Calculations with Tersoff in LAMMPS 22 Jul 2025 are used to find the share of Si replaced by Ge at which Si (diamond) has a longitudinal speed of sound of 8.412 km/s, to within 0.200 km/s. The choice is limited to 0, 25, 62.5, 75 and 100 %, because runs were possible only at these settings.

At 100 %, the first calculation gives 5.359 km/s. With the first run at the limit of the range and its value too low, only the settings on the far side were left to try. 75 % came next and gave 5.816 km/s. Going in the same direction, the next run is at 62.5 %, since the last step was not large enough. The result is 6.097 km/s. This moved toward the target without reaching it, so we go further to 25 %, which gives 7.215 km/s. The direction was right, but the step was too small. A run further on, at 0 %, gives 8.462 km/s. This is within the tolerance, so the search ended after five runs.